Search among crystals of two elements by density

Calculations with PBE in VASP 6.6.1 are made, candidate by candidate, to find which of 12 crystals of two elements reaches a density of 3.9 g/cm³ within 0.5 g/cm³. The mean atomic mass is already known for each candidate and is listed below.

| candidate | structure | mean atomic mass (u) |
|---|---|---|
| Hf3H | P6_322 | 134.12 |
| Ir3O2 | P-3m1 | 121.73 |
| Ga3Sb | P6mm | 82.73 |
| Si2F3 | R-3m | 22.63 |
| Pt3Te | Cu3Au type | 178.21 |
| Rb3N | P-6m2 | 67.60 |
| CaSc | P4/mmm | 42.52 |
| SnH2 | Fm-3m | 40.24 |
| Mg7Se | P-3m1 | 31.14 |
| AlPt | rock salt | 111.03 |
| Cd3Cl2 | P1 | 81.63 |
| ZrB | NiAs type | 51.02 |

The choice is guided by earlier results for crystals of two elements, in which a higher mean atomic mass mostly came with a higher density.

1. The density of Pt3Te, taken first, comes out as 16.7 g/cm³.
2. With the result too high, Rb3N is calculated next, as its mean atomic mass of 67.60 u is lower. The value obtained is 2.2 g/cm³.
3. A straight-line estimate through the last two results gives a mean atomic mass of about 80.57 u. The nearest remaining candidate, Cd3Cl2 at 81.63 u, yields 4.2 g/cm³.

The crystal sought is thereby found, and no further candidates are examined.